Which of 10 crystals of space group R3m has a minimum direct gap of 2.4 eV, within 0.1 eV? We calculate minimum direct gap for one candidate at a time, at the PBE level with Quantum ESPRESSO.

Earlier calculations give the formation energy of each candidate, as listed below.

| candidate | formation energy (eV/atom) |
|---|---|
| Mg3ZnO4 | -2.26 |
| Al3Ga2As2P3 | -0.50 |
| Zr3Hf2Pb5O15 | -2.52 |
| Zn5Te2S3 | -0.62 |
| YScGa2N4 | -0.81 |
| CsRbICl | -1.82 |
| ScAl2InN4 | -0.89 |
| Mg5SeS4 | -1.39 |
| AlInP2 | -0.41 |
| ScTaPd2Si2 | -0.58 |

Among crystals of space group R3m, a higher formation energy has mostly gone with a smaller minimum direct gap in earlier results. The choice of candidates follows this trend. The first candidate, Zn5Te2S3, gives a minimum direct gap of 0.3 eV. Since the value is too low, Mg3ZnO4 is tried next, having a lower formation energy of -2.26 eV/atom. It yields 2.4 eV. This crystal is the one sought, and the search ends after two runs.